At which biaxial strain in the (0001) plane does Al7Sb3As4 (R3m) reach a mean nearest-neighbour distance of 2.4898 Å, to within 0.0020 Å? This is settled by MACE-MPA-0+D3(BJ) calculations run in MACE 0.3.16. Runs can be done at -4.5, -3, -1.5 and 0 % only.

At 0 %, the first calculation returns 2.5000 Å. With the value too high and the fact that stretching a crystal usually moves its atoms apart, −3 % is the next setting to run. It yields 2.4766 Å. Drawing a straight line through the two latest results puts the target at about −1.3 %, so −1.5 % is used as the nearest available setting. Result: 2.4902 Å. Close enough to 2.4898 Å. Done after three runs.